At what strain along [0001] under uniaxial stress is the minimum direct gap of Na2TaNbO6 (R3) 2.67 eV, to within 0.01 eV? We find out with LDA calculations in GPAW 26.7.0. Structure relaxation precedes these calculations and uses PBE. Runs are possible only at -0.75, 0, +0.75 and +1.5 %.

The first run, at −0.75 %, gives 2.61 eV.

The opening run takes an extreme setting. Its value comes out too low, so only the settings on one side stay in play. Next is +0.75 %, which gives 2.67 eV.

With this result inside the tolerance, the search ends. It takes two runs in all.